Among 14 point defects in crystals that contain sulfur, a crystal with a change in volume per atom of −2.68 % (tolerance 0.20 %) was sought. Each candidate was calculated in turn with PBE+D3(BJ) in VASP 6.6.1.

The distance to the site's neighbours of each candidate was already known from earlier calculations and is listed below.

```
candidate   crystal structure                      defect  mean distance to neighbours (Å)
ZrSn2S6                 P-3m1  Hf-doped, cell of 36 atoms                             2.54
Ga3InSe2S2               P3m1  Pb-doped, cell of 32 atoms                             2.75
Li2AlInS4                 I-4  Ga-doped, cell of 32 atoms                             2.30
TaW2MoS8                P-6m2  Te-doped, cell of 36 atoms                             2.78
ZrHf2SeS5                P3m1  As-doped, cell of 36 atoms                             2.65
NbMo3S8                  Pmm2  Al-doped, cell of 24 atoms                             2.41
TaInSe2S2                  Pm  Ti-doped, cell of 24 atoms                             2.49
HfW3S8                  P-6m2  Sb-doped, cell of 36 atoms                             2.62
ReMo3S8                  Pmm2  Ta-doped, cell of 24 atoms                             2.43
ReMoSn2S8                Pmm2  Zr-doped, cell of 24 atoms                             2.58
ZrWS4                   P-6m2   V-doped, cell of 24 atoms                             2.37
Pt3Se4S2                 C2/m  Bi-doped, cell of 27 atoms                             2.71
HfNbS4                  P-3m1                     6.25% N                             2.04
TaMoSe2S2                 R3m   P-doped, cell of 24 atoms                             2.44
```

Earlier results for point defects in crystals that contain sulfur showed that those with a larger distance to the site's neighbours mostly had a larger change in volume per atom. This trend was used to choose the next candidate.

The search started with Hf-doped ZrSn2S6, which gave −0.06 %. With the result too high, the search moved to a smaller distance to the site's neighbours: Ga-doped Li2AlInS4 (2.30 Å), which gave −1.65 %. Too high. The next candidate, HfNbS4 with 6.25% N, had a smaller distance to the site's neighbours (2.04 Å) and gave −2.54 %. The requirement was met, and no further crystals were examined.